### Finding the share of Ge replaced by C that gives SiGe (zinc blende) a chosen volume per atom

At which share of Ge replaced by C does the volume per atom of SiGe (zinc blende) reach 15.63 Å³, within 0.60 Å³? Calculations with PET-OMat-S in UPET 0.3.1 answer this. The choice is limited to 0, 25, 50, 75 and 100 %, since runs are possible only there.

The search starts at 100 %, which gives 10.48 Å³. Too low at the end of the range: the first run leaves only one side to search. Running 75 % next gives 12.86 Å³.

Through the last two results, a straight line meets the target at about 46 %, so the next run is at 50 %. It gives 15.34 Å³. The result is within the tolerance, and no further run is needed.